### Tuning the volume per atom of GeSn3O8 (C2/m) by biaxial strain in the (010) plane

The aim is to find the biaxial strain in the (010) plane at which the volume per atom of GeSn3O8 (C2/m) reaches 12.650 Å³, within 0.040 Å³. Calculations with PET-OMat-S in UPET 0.3.1 answer this. Only the settings 0, +1.5, +3 and +4.5 % were available for the runs.

The first run, at 0 %, gives 11.871 Å³. The result so far is too low. It is known that stretching a crystal usually gives it more volume. The next run therefore uses +1.5 %. It gives 12.120 Å³. By a linear estimate, the target lies at roughly +4.7 %. The run is made at +4.5 %, the nearest available setting. It returns 12.654 Å³. This value meets the target of 12.650 Å³ within the tolerance. The search is complete.